The band gap of AlInO3 (P6_3/mmc) depends on the pressure. We look for the pressure at which it equals 2.32 eV, within 0.02 eV. All runs use PBE+D2 in Quantum ESPRESSO 7.5. The crystal structures were relaxed beforehand with PBE. The calculations are limited to the settings 0, 3, 6 and 9 GPa.

A first calculation at 0 GPa yields 2.16 eV. A first result below the target at the outermost setting leaves only one direction open. The search therefore turns to 3 GPa and finds 2.27 eV. The value moved toward the target without reaching it. So we go further, to 6 GPa. The result is 2.38 eV. We cannot hit 2.32 eV with any available setting. The two neighbours 3 GPa and 6 GPa bracket it, but both fall outside the tolerance. The closer one is 3 GPa, which gives 2.27 eV. By linear interpolation, the target corresponds to about 4.4 GPa.